## Search over biaxial strain in the (010) plane for a chosen density of MnAlIn (Fmmm)

Target for MnAlIn (Fmmm): a density of 6.36 g/cm³, within 0.02 g/cm³. I vary the biaxial strain in the (010) plane and calculate each setting with PBEsol in VASP. Runs are possible at -2.4, -1.6, -0.8 and 0 % only, so I have to work with those points.

At 0 % the first run gives 6.14 g/cm³. The last result is too low, and stretching a crystal usually lowers its density. I therefore chose −0.8 % as the next setting. Result: 6.22 g/cm³. A straight line through the last two runs reaches the target at about −2.20 %. The nearest available setting is −2.4 %, which gives 6.40 g/cm³. The results at −2.4 % and −0.8 % bracket the target. I try −1.6 %, in between, and get 6.31 g/cm³. Search finished with no setting inside the tolerance. −2.4 % and −1.6 % sit next to each other and their results enclose 6.36 g/cm³. The better of the two is −2.4 %, giving 6.40 g/cm³. A straight line through both results crosses 6.36 g/cm³ at about −2.04 %.